Adjustment of strain along [11-20] under uniaxial stress to reach a set c-axis lattice thermal conductivity at 300 K for AlBP2 (R3m)

For AlBP2 (R3m), the strain along [11-20] under uniaxial stress giving a c-axis lattice thermal conductivity at 300 K of 56.07 W/(m K), to within 0.50 W/(m K), was sought through a series of calculations with PBEsol in GPAW. Calculations could be carried out only at -1, 0, +1 and +2 %.

The run at -1 % came first and gave 60.82 W/(m K). The value from the first run was too high, and that run had already used a setting at the limit of the range. This left settings on one side only. The run with 0 % gave 59.24 W/(m K). From the last two runs, a linear estimate placed the target at roughly +2.0 %. The nearest setting available was +2 %, which gave 54.63 W/(m K). A straight line through the last two runs reached the target at about +1.4 %. The nearest available setting, +1 %, gave 57.11 W/(m K). No setting met the tolerance. The target of 56.07 W/(m K) fell between the results for the neighbouring settings +1 % and +2 %, yet both missed it. +1 % came closest, at 57.11 W/(m K). Linear interpolation between the two placed the target at about +1.4 %.

A record of all runs, kept in the order in which they were made, follows.

```
strain (%)  c-axis lattice thermal conductivity at 300 K (W/(m K))
-1                                                           60.82
0                                                            59.24
2                                                            54.63
1                                                            57.11
```